Searching crystals that contain aluminium for the desired formation energy

This section follows a search through 13 crystals that contain aluminium for a formation energy of −2.3874 eV/atom, with a tolerance of 0.1000 eV/atom, where each candidate was calculated in turn with PBEsol in VASP. Earlier calculations give the volume per atom of every candidate, and these values are collected in the following table.

| candidate | volume per atom (Å³) |
|---|---|
| Al2In3Sb5 (R3m) | 32.4 |
| VAlO4 (P6_3mc) | 21.1 |
| AlGa2SbAs2 (Pmn2_1) | 24.6 |
| AlInBiAs (Pmm2) | 29.8 |
| AlFe5Si4 (P4/mmm) | 10.4 |
| Al4GaAs2P3 (R3m) | 21.4 |
| Al2BAsP2 (I-4m2) | 18.0 |
| ZrAl2 (P6/mmm) | 17.7 |
| Al3P2N (C222) | 16.4 |
| Al5Sb3Te3 (Pmm2) | 30.5 |
| CdAl2O4 (Cmcm) | 9.5 |
| YSc4AlN6 (Pm) | 11.3 |
| SrLiAlIn2P4 (P-42m) | 24.5 |

Earlier results for crystals that contain aluminium show that those with a larger volume per atom mostly have a higher formation energy, and this guided the choice of candidates. AlFe5Si4 is taken first, and its formation energy comes to −0.6269 eV/atom. The value is too high, which points to a crystal with a smaller volume per atom, and CdAl2O4, whose volume per atom is 9.5 Å³, yields −2.4571 eV/atom. This crystal meets the target within the tolerance and ends the search.